Search over thickness of a hydrogen-capped film with (11-20) faces for SiGe (wurtzite). Goal: band gap 1.241 eV ± 0.050 eV. Each run uses PBE in CP2K. The available settings are limited to 5.9, 7.9, 9.9 and 11.9 Å.

At 7.9 Å the result is 1.792 eV. This is above the target. To find which way to go, a second run follows at 5.9 Å. It gives 2.304 eV. Moving the other way, to 9.9 Å, gives 1.466 eV. Not far enough yet. Continuing in the same direction to 11.9 Å: 1.264 eV. This is within tolerance. The search ends.